Exercise: which of 9 crystals that contain zinc has a formation energy of -1.322 eV/atom, within 0.060 eV/atom? The formation energy is calculated with WC in SIESTA, one candidate at a time. The table lists the known mean atomic mass of each candidate.

| candidate | structure | mean atomic mass (u) |
|---|---|---|
| MgZn2S3 | I-4m2 | 41.87 |
| ZnCd2HgS4 | P1 | 77.38 |
| K2MgZnF6 | Fm-3m | 28.19 |
| K4ZnSb2 | C222_1 | 66.47 |
| ZnAlSbSe | R3m | 73.27 |
| Zn4CdGeO6 | R3 | 45.21 |
| MgZnSn2O4 | Cmmm | 48.89 |
| MgZnCdSe3 | P3m1 | 73.17 |
| CaZn3O4 | Amm2 | 37.53 |

To choose, we look at earlier results for crystals that contain zinc. There, a higher formation energy mostly goes with a higher mean atomic mass.

The search begins with ZnAlSbSe, which gives -0.335 eV/atom.

We are too high. A crystal with a lower mean atomic mass should help. MgZnSn2O4 has 48.89 u and gives -1.344 eV/atom.

This matches the target of -1.322 eV/atom, so this crystal is the answer.